Calculations with SevenNet-l3i5+D3(BJ) in SevenNet are run on one candidate at a time to find which of 11 crystals of space group Pm that contain oxygen has a bulk modulus of 153.0 GPa, within 8.0 GPa.

The volume per atom of each candidate, from earlier calculations, is listed below.

```
candidate   volume per atom (Å³)
ZrHfSiGeO8                10.730
MgZn2CdO4                 13.132
Lu3YO6                    12.738
Li2C2SN2O                 14.736
BaSrTe2O6                 17.510
Ag2C2SN2O                 16.918
Si2GeSnO8                  9.327
Gd3YSc4O12                12.464
LaLu2YO6                  13.752
Mg4ZnCdO6                 10.130
SiGePb2O8                 11.268
```

Earlier results suggest that, within crystals of space group Pm that contain oxygen, the bulk modulus is mostly lower where the volume per atom is larger. This informs the next choice.

Starting with MgZn2CdO4, the calculated bulk modulus is 121.0 GPa.

Below target. Next is Lu3YO6, whose volume per atom is smaller, at 12.738 Å³. It returns 151.1 GPa.

That matches the target of 153.0 GPa within the tolerance, so this is the crystal looked for, found after two runs.